Adjusting pressure to reach a target volume per atom for CoCuAu2 (C2/m)

I want the pressure that brings the volume per atom of CoCuAu2 (C2/m) to 13.5 Å³, within 0.1 Å³, and I find it through PBEsol calculations in VASP. The workflow only runs at a fixed set of settings, so I can choose among 0, 3, 6 and 12 GPa and no other values.

My first run is at 6 GPa and gives 13.9 Å³. So far the result has been too high. Pressure lowers the volume per atom, which is why I chose 12 GPa for the next run. The result was 13.5 Å³. The search is complete after two runs, as the result falls within the tolerance.